Here is how I found the biaxial strain in the (001) plane at which MnF2 (rutile) has a density of 3.84 g/cm³, to within 0.01 g/cm³. All runs were done with PBEsol in GPAW. I should add that I can only run the calculations at 0, +1.2, +2.4 and +3.6 % and at nothing in between.

To begin with I tried +3.6 %, which gave 3.74 g/cm³.

The value so far was too low, and since stretching a crystal usually lowers its density, the next setting had to lie on the side that corrects this. I chose +1.2 %, which gave 3.84 g/cm³. Since this lies within the tolerance, the search was complete after two runs.